## Finding a crystal with a chosen minimum optical phonon frequency among crystals of three elements

Calculations with r2SCAN in the unnamed plane-wave code are made for one candidate after another, to find which of 9 crystals of three elements has a minimum optical phonon frequency of 30.9 cm⁻¹ within 2.0 cm⁻¹.

For each candidate, previous calculations provide the bulk modulus, as shown below.

| candidate | structure | bulk modulus (GPa) |
|---|---|---|
| ZrAl6W | P4/mmm | 131.3 |
| Ta3Ru2W | P4/mmm | 265.2 |
| Cu2RuMo | P4/mmm | 226.7 |
| AlIr2W | P4/mmm | 299.8 |
| MgZnO2 | Cmmm | 126.1 |
| Al2GeC | P6_3/mmc | 129.9 |
| AlGaBi2 | P3m1 | 43.6 |
| ZrTaGe2 | P4/mmm | 137.7 |
| BaHfZn2 | P4/mmm | 56.3 |

The choice is guided by earlier results for crystals of three elements: in these, a higher bulk modulus mostly accompanies a higher minimum optical phonon frequency.

1. Starting with BaHfZn2, the result is 63.6 cm⁻¹.
2. Since the result is too high, AlGaBi2 is chosen next for its lower bulk modulus of 43.6 GPa. The result is 30.4 cm⁻¹.

With the target at 30.9 cm⁻¹, this result is close enough, and the search concludes with this crystal.